The question was at which pressure the band gap of Mg4ZnCdO6 (P2/m) reaches 2.55 eV, within 0.02 eV. We answered it with PBEsol calculations in FLEUR MaX-R8.1. The possible settings were 0, 4, 8, 12 and 16 GPa, and runs were restricted to these.

We started at 0 GPa, which gave 2.42 eV.

After the first run at the end of the range gave too low a value, the only settings left were on one side of it. We ran 4 GPa next. The result was 2.55 eV. It lay within the tolerance, and the search stopped there.